We look for the biaxial strain in the (010) plane that brings the mean nearest-neighbour distance of TiSi (Pnma) to 2.444 Å, within 0.002 Å, using MACE-MPA-0 calculations in MACE. Runs are possible only at the following settings: -1.5, 0, +1.5 and +3 %.

The search starts at 0 %, which gives 2.456 Å.

−1.5 % is chosen next, because the value is too high and stretching a crystal usually moves its atoms apart. It gives 2.444 Å. The target 2.444 Å is met within the tolerance, and the search ends.